The task is to find the biaxial strain in the (001) plane at which the density of NaLi4Ag3S4 (P-43m) reaches 3.728 g/cm³, within 0.006 g/cm³, using PBE calculations in VASP 6.6.1. The available settings were limited to -1, 0, +1 and +2 %.

The search begins at 0 %, with a result of 3.768 g/cm³. It is known that stretching a crystal usually lowers its density. With the current value too high, this points to +2 %, and the result there is 3.686 g/cm³. From a linear estimate through the last two runs, the target lies near +1.0 %, so the next run is at +1 %, the closest setting available. It gives 3.727 g/cm³. With this value inside the tolerance, the search stops after three runs.